Dependence of the density of CdSnSe2 (P4/mmm) on strain along [001] under uniaxial stress

The question addressed was at what strain along [001] under uniaxial stress the density of CdSnSe2 (P4/mmm) would be 6.41 g/cm³, with a tolerance of 0.01 g/cm³. It was answered by a series of PBE calculations in ABINIT 10.8.3. Runs were possible only at the following settings: -2.4, -1.2, 0, +1.2 and +2.4 %.

The search began at 0 %, where the result was 6.31 g/cm³. The current value was too low, and because stretching a crystal usually lowers its density, the search turned to the side this implied. At -1.2 % the result was 6.36 g/cm³. A straight line through the last two results reached the target at about -2.4 %. The nearest available setting was -2.4 %, which gave 6.41 g/cm³. This value satisfied the tolerance set for the target, and the search finished after three runs in total.

Every run mentioned above appears in the following table, arranged in the order of execution.

```
strain (%),density (g/cm³)
0,6.31
-1.2,6.36
-2.4,6.41
```